Which of 15 crystals that contain zirconium has a minimum direct gap of 1.4 eV, within 0.1 eV? To answer this, the minimum direct gap is calculated for one candidate at a time with PBEsol in VASP 6.6.1.

The following table lists the formation energy of each candidate, known from earlier calculations.

```
candidate,structure,formation energy (eV/atom)
ZrSn5N8,F-43m,-0.21
MgZr2PbO6,R3m,-2.72
SrCaZrSnO6,P4mm,-2.79
BaZrAl2O6,R32,-2.99
ZrO2,P2_1/c,-3.57
Zr3HfSe8,I-42m,-1.09
ZrTiO4,P2_1/c,-3.30
ZrPbSeO2,P4/mmm,-1.90
Zr3TiSe8,Pmm2,-1.15
Zr2SiGeO8,Pmmm,-2.69
Ca3Zr2HfO9,Cmmm,-3.28
ZrHf4O10,C2/m,-3.60
Zr3N4,Fd-3m,-1.66
ZrTiO4,P4/mmm,-3.17
ZrSi3O8,Pm,-2.85
```

Among crystals that contain zirconium, a higher formation energy has mostly gone with a smaller minimum direct gap in earlier results. The choice of candidate follows this.

1. Calculation begins with ZrO2, which gives 3.6 eV.
2. A higher formation energy is needed after this high result, and ZrPbSeO2, at -1.90 eV/atom, is calculated next, giving 1.0 eV.
3. Too low a result leads to Zr2SiGeO8, a candidate with a lower formation energy (-2.69 eV/atom). The calculation gives 1.4 eV.

With this value inside the tolerance, the search is complete after three runs.